Using SIESTA with PW91, we change the biaxial strain in the (001) plane for Si2GeSnO8 (P1) until its minimum direct gap lies within 0.004 eV of 2.761 eV. You can run the calculation at -2.4, -1.2, 0, +1.2 and +2.4 %, but at no other setting.

Starting point: 0 %, giving 2.740 eV. Since one run cannot tell which way raises the value, the next run is at +2.4 %, giving 2.775 eV. A straight line through the last two results points to roughly +1.4 %. We take +1.2 %, the nearest setting available, and get 2.761 eV. That meets the target 2.761 eV within the tolerance. Search complete after three runs.